The aim is to find the pressure at which the mean nearest-neighbour distance of Pt2Si (P6_3/mmc) reaches 2.4991 Å, to within 0.0005 Å. This is determined from calculations with PBEsol in CP2K 2026.2. Runs can be carried out at 0, 3, 6 and 12 GPa, and nowhere in between.

At 0 GPa, the first calculation gives 2.5093 Å. At this stage the result is too high. It is known that pressure usually brings the atoms closer together, so the search moved to 6 GPa, which gave 2.5002 Å.

The change was in the right direction but insufficient. At 12 GPa, further along, the result is 2.4989 Å. This lies within the tolerance, so the search ends here.